The maximum zone-centre phonon frequency without LO shift of crystals of two elements: locating a chosen value

To find which of 10 crystals of two elements reaches a maximum zone-centre phonon frequency without LO shift of 236.4 cm⁻¹ within 10.0 cm⁻¹, calculations with PET-MAD-S 1.6 in UPET 0.3.1 are made candidate by candidate. Already known for each candidate is the mean atomic mass, given in the following table.

| candidate | mean atomic mass (u) |
|---|---|
| PdPt4 (C2/m) | 177.35 |
| Zr2Ti3 (Cm) | 65.21 |
| TiO2 (P4_2/mnm) | 26.62 |
| W2Mo (I4/mmm) | 154.54 |
| AlAs (zinc blende) | 50.95 |
| YPb3 (Cu3Au type) | 177.63 |
| Al2Cu (CdI2 type) | 39.17 |
| Nb2W3 (Fmmm) | 147.47 |
| NbN (WC type) | 53.46 |
| Ru2W (cubic Laves) | 128.66 |

Among crystals of two elements, a higher mean atomic mass has mostly gone with a lower maximum zone-centre phonon frequency without LO shift in earlier results, and this guides the search. To begin with, PdPt4 is calculated and yields 183.4 cm⁻¹. That is too low, so a crystal with a lower mean atomic mass comes next: W2Mo, whose mean atomic mass is 154.54 u. It gives 233.8 cm⁻¹. The crystal thus meets the target within the tolerance, and the search ended.